**Adjustment of thickness of a hydrogen-capped film with (001) faces to obtain a prescribed band gap for Si (diamond)**

It is to be determined at which thickness of a hydrogen-capped film with (001) faces the band gap of Si (diamond) reaches 1.891 eV, within 0.040 eV. This is answered by calculations with WC in Quantum ESPRESSO 7.5. Relaxed structures from PBEsol served as input for the calculations reported here. Calculations can be performed only at 5.4, 6.8, 8.2 and 9.5 Å.

The initial setting is 9.5 Å, for which the calculation gives 1.179 eV. Because the first run was placed at the end of the available range and its value was too low, the search is restricted to the settings on one side. The next run uses 8.2 Å, and 1.376 eV is obtained. Since the last change brought the value closer but not yet to the target, a run at 6.8 Å, beyond the previous setting, is carried out and yields 1.561 eV. The direction of the last step was correct, but its size was too small. A further step to 5.4 Å gives 1.908 eV. This result is accepted as within the tolerance, and the search is concluded.